Task: find the biaxial strain in the (001) plane that gave FeF2 (rutile) a band gap of 0.511 eV, to within 0.007 eV. The calculations were done with PBE+D2 in Quantum ESPRESSO. All crystal structures had been relaxed beforehand with r2SCAN. Runs could be carried out only at -1, 0, +1 and +2 %, so the search was restricted to these settings.

The first run, at +1 %, gave 0.436 eV.

Too low, but one run alone did not reveal which way to move. A run at 0 % followed and gave 0.491 eV.

The last step went the right way but not far enough, so the next run was made further on, at -1 %. It gave 0.509 eV.

The result was close enough to 0.511 eV, within the tolerance, and the search stopped here.